The question considered here is at which pressure the mean nearest-neighbour distance of Ge2SeS (R-3m) reaches 2.7365 Å, to within 0.0010 Å. It is answered by calculations with PBE in GPAW. Only the settings 0, 0.5, 1 and 2 GPa are accessible to calculation.

The search begins at 0 GPa, where the value obtained is 2.7512 Å. The value obtained so far is too high. Since pressure usually brings the atoms closer together, the next run is made at 0.5 GPa, which gives 2.7435 Å.

A linear estimate from the last two results places the target near 0.95 GPa. The run is therefore made at 1 GPa, the closest setting available, and yields 2.7363 Å. This result agrees with the target of 2.7365 Å within the tolerance, and the search ends after three runs.

The runs described above are listed below in the order in which they were carried out.

```
pressure (GPa)  mean nearest-neighbour distance (Å)
0                                            2.7512
0.5                                          2.7435
1                                            2.7363
```